The aim here is to find the share of Si replaced by Ge at which SnSiO4 (P2) has a mean nearest-neighbour distance of 1.759 Å, within 0.005 Å. The calculations use PBE in CP2K. Runs exist for 0, 33.3, 66.7 and 100 % and for no other settings.

We start at 66.7 %, which gives 1.791 Å.

Too high so far. To see which way the value moves, we add a run at 100 %, which gives 1.832 Å.

A linear estimate from the last two runs points to about 41 %. We use 33.3 %, the closest setting available, and get 1.759 Å.

That is within the tolerance, so the search stops here.